The question is which of 14 crystals of three elements has a formation energy of -0.4563 eV/atom, within 0.1000 eV/atom. The formation energy is calculated for one candidate at a time with SevenNet-0 in SevenNet 0.13.0.

The candidates and their mean nearest-neighbour distances, as obtained in earlier calculations, are as follows:

```
candidate         structure  mean nearest-neighbour distance (Å)
NaAgO                P4/mmm                                 2.21
Ni3Sn2S2               R-3m                                 2.34
Ca2Ta2O7              Fd-3m                                 2.07
ZrTi3O8                Immm                                 1.98
KBaH3      cubic perovskite                                 2.54
KInIr          half-Heusler                                 2.95
Li6AlIn5               P3m1                                 2.90
TiCo2Sn             Heusler                                 2.64
YPtBi          half-Heusler                                 2.92
BaNi2P2              I4/mmm                                 2.48
LiGa2Au             Heusler                                 2.77
HfNbO4             I4_1/amd                                 2.19
Pt8Bi2Te             P4/mmm                                 2.81
GaBiN2                 P3m1                                 2.08
```

In earlier results for crystals of three elements, those with a larger mean nearest-neighbour distance have mostly had a higher formation energy as well, and this guides the choice here.

The search begins with LiGa2Au, for which the formation energy is -0.3418 eV/atom.

As the result lies above the target, the search continues with TiCo2Sn, where the mean nearest-neighbour distance is smaller at 2.64 Å, and obtains -0.3957 eV/atom.

This is the one we were after, which ends the search after two runs.